### Which pressure brings TeO3 (R-3c) to the target minimum direct gap?

Using PBE+D3(BJ) in CP2K 2026.2, we look for the pressure at which TeO3 (R-3c) has a minimum direct gap of 0.517 eV, give or take 0.005 eV. We can only run the calculation at 0, 5, 10 and 15 GPa.

To begin with, we calculate at 0 GPa and get 0.504 eV. A first run at the outermost setting gave a value that was too low. The only way to go from there is toward the other end, so we tried 10 GPa next and got 0.564 eV.

Since the target falls between the runs at 0 GPa and 10 GPa, the next run is at 5 GPa, in between. That gives 0.516 eV. That falls within the tolerance, which finishes the search after three runs.